Calculations with WC in FLEUR MaX-R8.1 serve to find the biaxial strain in the (0001) plane at which the Fermi velocity of NbMoCN (P3m1) equals 3.198 ×10⁵ m/s within 0.040 ×10⁵ m/s. Before these calculations, the structures were relaxed with PBE. Runs could be performed at -2.4, -1.2, 0, +1.2 and +2.4 % and at no other settings.

A first calculation at 0 % gives 3.420 ×10⁵ m/s. With the value too high and only one run so far, a second run at -2.4 % is needed. It yields 3.965 ×10⁵ m/s.

A linear estimate from the last two runs puts the target near +1.0 %. The closest setting available is +1.2 %, which gives 3.209 ×10⁵ m/s. This is close enough to the target, and three runs suffice.